## A crystal with a chosen elastic constant C33, picked from crystals of space group I-4

This entry searches 16 crystals of space group I-4 for one with an elastic constant C33 of 132.1 GPa, within 4.0 GPa. Candidates are calculated one by one with PET-MAD-S 1.6 in UPET. The table below gives the volume per atom of every candidate. These values come from earlier calculations.

```
candidate   volume per atom (Å³)
LiAlGeO4                    12.1
AlGaCuSe4                   23.6
MgHg4S5                     25.4
GaCu2BS4                    16.3
SiGe5N8                     10.9
MgCu2PbTe4                  31.0
Cd4HgTe5                    35.3
Sr2WMoO8                    14.6
Al2CuAgS4                   19.8
Be2SiSnSb4                  26.2
CdGePbS4                    28.4
MgHfCu2Te4                  29.8
CdAg2SiSe4                  25.7
HgAl2Se4                    26.1
Li2AlInSe4                  24.8
NaInW2O8                    12.0
```

For crystals of space group I-4, earlier results indicate that the elastic constant C33 is mostly lower where the volume per atom is larger. The search uses this to decide which candidate to try.

The first candidate is MgHg4S5. Its elastic constant C33 is 63.8 GPa. The result is below the target. GaCu2BS4 has a smaller volume per atom (16.3 Å³) and is tried next. It gives 133.3 GPa. That matches 132.1 GPa. Search done after two runs.